We want to find the biaxial strain in the (111) plane at which the band gap of CsH (CsCl type) comes to 2.53 eV, to within 0.01 eV, and use WC calculations in FLEUR for this purpose. The crystal structures used here had been relaxed beforehand with PBEsol. It is worth keeping in mind that the runs are limited to a fixed set of settings, namely 0, +1, +2 and +3 %.

The search begins at +2 %, where the value is 2.51 eV. That is too low, and a single run does not show which way to move, so a second run follows at +3 %. It gives 2.48 eV.

From a straight line through the two latest points, the target should lie near +1.3 %. The closest setting available, +1 %, yields 2.54 eV. This result is close enough to the target of 2.53 eV, and the search stops after three runs.

For reference, the runs described in this section are gathered below, listed in the order in which they were performed.

```
strain (%)  band gap (eV)
2                    2.51
3                    2.48
1                    2.54
```